### Locating a chosen formation energy among crystals of three elements

This section searches 14 crystals of three elements for a crystal with a formation energy of −2.8337 eV/atom, to within 0.1000 eV/atom. Each candidate in turn is calculated in the unnamed code with PBEsol.

Already available for all candidates is the mean atomic mass, listed in the following table.

| candidate | mean atomic mass (u) |
|---|---|
| ZrTa4C5 (C2/m) | 87.5 |
| Zn3CdSe4 (Cm) | 78.1 |
| GeSn3Se8 (C2) | 88.4 |
| Nb6B3C (Amm2) | 60.2 |
| Mg3Pd3As4 (P-43m) | 69.2 |
| Ti5NbO10 (Amm2) | 30.8 |
| Ta3VN2 (P3m1) | 103.6 |
| Pt4GeTe5 (R-3m) | 149.1 |
| Ta3VO10 (Pm) | 53.8 |
| Nb2GaC (R-3m) | 66.9 |
| AlGa5Sb6 (P3m1) | 92.2 |
| CuAgSn (I4/mmm) | 96.7 |
| LiIn2Sn (Heusler) | 88.8 |
| AgPt2Ru (P3m1) | 149.8 |

In the search that follows, one guide is the trend seen earlier for crystals of three elements: where the mean atomic mass is higher, the formation energy is mostly higher as well.

A first calculation, for Ta3VO10, yields a formation energy of −2.7228 eV/atom.

The result lies above the target. The next candidate therefore has a lower mean atomic mass, namely Ti5NbO10 at 30.8 u, and gives −2.9028 eV/atom.

Here the target of −2.8337 eV/atom is met, and the crystal in question has been found after two runs.